## Selecting a crystal with a set formation energy from crystals that contain indium

Among 13 crystals that contain indium, the workflow seeks one with a formation energy within 0.04 eV/atom of -0.59 eV/atom, calculating the formation energy with PET-MAD-S 1.6 in UPET for one candidate at a time. Candidates and their known mean atomic mass:

| candidate | structure | mean atomic mass (u) |
|---|---|---|
| Al2InSbN4 | Pm | 43.32 |
| Al2Ga3In3Sb8 | Cm | 98.85 |
| Ga4In3TlC6 | Pm | 64.27 |
| InS | I4/mcm | 73.44 |
| GaInN2 | P3m1 | 53.14 |
| In6Au2Sn | P-3m1 | 133.51 |
| YGaIn4N6 | Cm | 58.50 |
| InAg7 | Fm-3m | 108.74 |
| InCuAg2 | I-4m2 | 98.53 |
| GaInCu2S4 | I-4 | 54.98 |
| ScAl2InN4 | R-3m | 33.72 |
| ScIn2BN4 | Pm | 42.68 |
| AlIn | WC type | 70.90 |

The choice is guided by earlier results for crystals that contain indium: a higher mean atomic mass there mostly comes with a higher formation energy. The first candidate is ScAl2InN4, with a formation energy of -1.19 eV/atom. This is too low, so the next candidate has a higher mean atomic mass: AlIn, with 70.90 u. It gives 0.22 eV/atom. The last two results give a linear estimate of about 49.54 u for the mean atomic mass, so GaInN2, at 53.14 u, is next. It gives -0.32 eV/atom. Linear estimate: mean atomic mass of about 44.26 u. Nearest remaining candidate: Al2InSbN4 (43.32 u), giving -0.56 eV/atom. This is the crystal being looked for. The search ends after four runs.